We looked for the biaxial strain in the (001) plane at which the strain normal to the plane of BaAgRhAs2 (I-4m2) comes to 6.021 %, allowing a tolerance of 0.600 %. Each run used SevenNet-l3i5 in SevenNet. Calculations are available only at the following settings: -3, -1.5, +1.5 and +3 %.

The search begins at +3 %, which gives -6.021 %. The value so far is too low. Since a crystal that is stretched in a plane usually gets thinner across it, the next setting to try is +1.5 %, which gives -3.134 %.

A straight-line estimate through the last two runs lands at about -3.3 %. Since -3 % is the nearest available setting, that was run next, giving 5.747 %. The search is finished: the result lies within the tolerance, reached in three runs.